Finding the biaxial strain in the (001) plane that gives Ni3RuSi8 (Cmmm) a chosen in-plane stress

We ask at which biaxial strain in the (001) plane the in-plane stress of Ni3RuSi8 (Cmmm) reaches -1.6 GPa within 0.3 GPa, and answer this with PBEsol calculations in VASP. We compute this quantity only at -1, -0.5, +0.5 and +1 %.

The search begins at +1 %, which yields 2.6 GPa. The value so far is too high. Since more stretching needs more tensile stress, the next run uses +0.5 %, which gives 1.3 GPa. A straight line through the last two runs reaches the target at about -0.62 %. The nearest available setting, -0.5 %, gives -1.4 GPa. With this value inside the tolerance around the target of -1.6 GPa, the search concludes.